Here the question is which of 11 crystals that contain titanium reaches a density of states near the Fermi level of 0.22 states/eV per atom, give or take 0.03 states/eV per atom. The density of states near the Fermi level is computed for one candidate at a time, with rSCAN in VASP 6.6.1.

The following table collects the volume per atom of the candidates, as obtained in earlier calculations.

```
candidate,structure,volume per atom (Å³)
TiTa3B4,Pm-3m,11.9
TiB,Cmcm,10.6
Ti2SiGe,Cmmm,15.2
TiNb,CsCl type,17.3
TiNb4C2N3,P-6m2,11.1
TiNb2N3,I4/mmm,10.3
TiWO4,I-4m2,10.9
HfTiC2,R-3m,11.3
Ti3TlC,Pm-3m,15.2
TiAl,P4/nmm,16.3
Ti3AuC,Pm-3m,14.4
```

Earlier results for crystals that contain titanium show that those with a larger volume per atom mostly have a higher density of states near the Fermi level, and we use this to guide the choice.

The search begins with HfTiC2, for which the density of states near the Fermi level is 0.13 states/eV per atom.

The result is too low. Going to a larger volume per atom leads us to TiTa3B4 (volume per atom 11.9 Å³), with a result of 0.21 states/eV per atom.

This matches the target of 0.22 states/eV per atom within the tolerance, so this crystal is the one we were looking for, found after two runs.